# A search over strain along [111] under uniaxial stress for a chosen volume per atom of GaN (zinc blende)

For GaN (zinc blende), the question was at which strain along [111] under uniaxial stress its volume per atom would equal 11.56 Å³, to within 0.01 Å³. Runs with Tersoff in LAMMPS were made to answer it. The calculations were restricted to the settings -1.5, 0, +1.5 and +3 %, and no other values were accessible.

The search began at 0 %, which gave 11.38 Å³. At this stage the result was too low. It is known that stretching a crystal usually gives it more volume, so the search moved to +1.5 %. There the value was 11.47 Å³. Drawing a straight line through the last two results placed the target near +3.0 %. The closest setting available was +3 %, and it gave 11.56 Å³. This was within the tolerance, and the search ended there.